This entry records a search for the biaxial strain in the (0001) plane at which ZnCdTe2 (R3m) attains a minimum direct gap of 0.688 eV to within 0.007 eV, using PBEsol in Quantum ESPRESSO. For this question the available runs cover -4.5, -3, -1.5 and 0 % only.

The search begins at −4.5 %, where the result is 0.600 eV. The opening run sat at the end of the available range and fell short of the target. Only one direction is left to try, so −3 % follows, with a result of 0.690 eV.

This meets the target of 0.688 eV within the tolerance, and the search is complete. If one interpolates between the runs, the point where the value is exactly 0.688 eV lies near −3.03 %.